For LiMgSn (half-Heusler), we search for the strain along [111] under uniaxial stress that yields a volume per atom of 21.368 Å³, allowing a deviation of 0.010 Å³. Each trial is a calculation with PBEsol in Quantum ESPRESSO. The calculations, however, can only be carried out at 0, +1, +2 and +3 %, and at no other settings.

Starting at 0 %, we obtain 21.267 Å³. The result up to this point is too low. It is known that stretching a crystal usually gives it more volume, so the setting has to be shifted accordingly, and with +2 % the calculation gives 21.479 Å³. If the last two results are joined by a straight line, the target falls at about +1.0 %. The closest setting on offer is +1 %, which gives 21.371 Å³. With this result inside the tolerance, the search stops, having taken three runs in total.